**Search for the pressure that gives MgAlGaO4 (R3m) a target minimum direct gap**

The question is at which pressure the minimum direct gap of MgAlGaO4 (R3m) reaches 3.291 eV, within 0.020 eV. Calculations with PW91 in Quantum ESPRESSO answer it. The calculations used structures relaxed earlier with PBEsol. Only the settings 0, 3, 6 and 9 GPa are available for runs.

At 0 GPa, the first run gives 3.050 eV.

Step one took the extreme setting. The value came out too low. This leaves settings on a single side. 6 GPa is chosen next. The result is 3.280 eV.

The condition is fulfilled. No further runs are needed.